The aim was to find the biaxial strain in the (001) plane that brings the mean nearest-neighbour distance of Ge2Sn2Te2SeS (Pm) to 2.720 Å, within a tolerance of 0.002 Å, on the basis of rev-vdW-DF2 calculations carried out in Quantum ESPRESSO. Runs can be carried out only at -3, -1.5, 0 and +3 %, with no intermediate settings.

At 0 %, the initial run returns 2.681 Å. With the current value too low, the choice of the next setting follows from the fact that stretching a crystal usually moves its atoms apart. Accordingly, +3 % is calculated next and yields 2.719 Å. Since this is within the tolerance, the search is complete after two runs.